Screening crystals that contain carbon for a target shear modulus

To find a shear modulus of 103 GPa within 7 GPa among 13 crystals that contain carbon, we calculated the candidates one at a time with MACE-MPA-0 in MACE. From earlier calculations, the candidates have the following values of volume per atom:

| candidate | structure | volume per atom (Å³) |
|---|---|---|
| HfTaNb2C4 | Cmmm | 11.588 |
| NbSi2C3 | Cmc2_1 | 11.674 |
| Ta2Nb4C3N3 | Pc | 11.337 |
| Ti3NbC4 | R-3m | 10.481 |
| Hf2Ta3NbC6 | Pm | 11.586 |
| ZrSiSnC | Pmn2_1 | 16.797 |
| Hf2TaC2N | P-3m1 | 11.684 |
| Cu3HgC | Pm-3m | 12.809 |
| TaNbC | P-3m1 | 13.906 |
| Ti3Nb2C2N3 | R3m | 10.324 |
| Si4GeC3O16 | C2 | 11.856 |
| ZrTa8AlC6 | P-6m2 | 13.106 |
| ScTaCO | P-6m2 | 11.296 |

Among crystals that contain carbon, a larger volume per atom has mostly gone with a lower shear modulus in earlier results, and the search uses that as a guide.

A first calculation for Ti3Nb2C2N3 gives a shear modulus of 158 GPa. The result is above the target, so the next candidate should have a larger volume per atom. Hf2TaC2N, with 11.684 Å³, comes out at 195 GPa. Hf2TaC2N didn't behave as the rule of thumb suggests, and the result drifted from the target. Other factors besides the volume per atom matter here, and we keep going. Since that is too high, we pick TaNbC, whose volume per atom is larger at 13.906 Å³. Its result is 105 GPa. With 105 GPa, TaNbC reaches the target. It took three runs.